We set out to find which strain along [0001] under uniaxial stress gives Sc3In2N5 (R-3m) a volume per atom of 11.563 Å³, within 0.010 Å³, by calculating with PET-OMat-S+D3(BJ) in UPET. Any answer has to come from a short list, since runs are available at -3.6, -2.4, -1.2 and 0 % and nowhere in between.

A first calculation at 0 % comes out at 11.808 Å³. Because stretching a crystal usually gives it more volume, a value that is too high points towards -2.4 %. Running that setting yields 11.643 Å³. The linear estimate from the two latest runs is about -3.6 %. Running at -3.6 %, the nearest possible setting, gives 11.562 Å³. With 11.562 Å³ at -3.6 %, the target is met, after three runs in all.